The biaxial strain in its plane giving a minimum direct gap of 1.102 eV ± 0.006 eV for Sc2TeSe2 (single layer) is sought. Runs are made with PBE in CP2K. No settings other than -1.5, -0.75, 0, +0.75 and +1.5 % can be run.

At +1.5 %, 1.200 eV is obtained. The first run was made at an end of the available range and gave a value that was too high, so only settings on one side remain. +0.75 % was run next and gave 1.172 eV. Not far enough yet. The next run is at -0.75 %: 1.113 eV. The last step went the right way but not far enough, so -1.5 % is tried next. It gives 1.081 eV. The search ends without a match. -1.5 % and -0.75 % are adjacent settings whose results bracket the target of 1.102 eV, yet both fall outside the tolerance. -0.75 % comes closest, at 1.113 eV. Linear interpolation between them gives about -1.01 % for the target.

The runs described above are tabulated below in order of execution.

| strain (%) | minimum direct gap (eV) |
|---|---|
| 1.5 | 1.200 |
| 0.75 | 1.172 |
| -0.75 | 1.113 |
| -1.5 | 1.081 |